Problem: which of 10 crystals of the Cu3Au type has a linear thermal expansion coefficient at 300 K of 18.83 ×10⁻⁶/K, within 0.60 ×10⁻⁶/K? We calculate the linear thermal expansion coefficient at 300 K one candidate at a time, with PBEsol in VASP. The table lists the shear modulus of each candidate. These values come from earlier calculations.

\begin{tabular}{lr}
\hline
candidate & shear modulus (GPa) \\
\hline
InCu3 & 42.2 \\
ScPt3 & 109.0 \\
LiGa3 & 23.3 \\
Al3Ag & 23.4 \\
PdRh3 & 129.0 \\
RhIr3 & 225.0 \\
Ni3Ge & 98.5 \\
LiAg3 & 30.2 \\
Cu3Rh & 49.8 \\
Ni3Pb & 72.3 \\
\hline
\end{tabular}

Earlier results give us a guide for crystals of the Cu3Au type. In them, the shear modulus and the linear thermal expansion coefficient at 300 K mostly move in opposite directions. So a higher shear modulus points to a smaller linear thermal expansion coefficient at 300 K.

First we take Ni3Pb. Its linear thermal expansion coefficient at 300 K is 13.81 ×10⁻⁶/K.

The result falls short of the target. The next candidate should have a lower shear modulus. We take LiAg3, whose shear modulus is 30.2 GPa, and obtain 18.78 ×10⁻⁶/K.

That is close enough to 18.83 ×10⁻⁶/K. This crystal is our answer.